## Selecting, from crystals of space group Pmmm that contain fluorine, a crystal of given lattice parameter a

Which of 9 crystals of space group Pmmm that contain fluorine has a lattice parameter a of 3.151 Å, within a tolerance of 0.040 Å? To answer this, the lattice parameter a of individual candidates is calculated in turn with SevenNet-0 in SevenNet 0.13.0.

The table below gives the mean atomic mass of the candidates, known before the search begins.

```
candidate   mean atomic mass (u)
Ti2NClF2                    30.5
Sr3HfF10                    45.1
Ti2BrNF2                    37.9
Ti2Pb2P3F3                  66.0
HfGe3F10                    41.9
HfPb3F10                    70.7
HfSn3F10                    51.8
NaZnHF2                     25.5
Ba3HfF10                    55.7
```

For crystals of space group Pmmm that contain fluorine, previous results suggest that the mean atomic mass and the lattice parameter a tend to rise together: those with a higher mean atomic mass mostly have a larger lattice parameter a. This serves as a guide in the present search.

For Ti2NClF2, the first crystal considered, the lattice parameter a comes out as 3.036 Å.

The result is below the target, which points to a crystal with a higher mean atomic mass. For Ti2BrNF2, with a mean atomic mass of 37.9 u, the value obtained is 3.093 Å.

Linear estimation from the two latest results indicates a mean atomic mass of about 45.4 u. Of those remaining, Sr3HfF10 (45.1 u) is the nearest, and it gives 3.815 Å.

The straight line defined by the last two results reaches the target at a mean atomic mass of approximately 38.5 u. The next calculation is therefore made for HfGe3F10, whose mean atomic mass of 41.9 u is closest, and gives 3.621 Å.

After four runs, the search ends without a match. The results so far, read together with the rule that guided the search, place the wanted crystal at a mean atomic mass between 37.9 u and 41.9 u. However, none of the remaining candidates falls within this interval. The closest result was that of Ti2BrNF2, at 3.093 Å, against a target of 3.151 Å.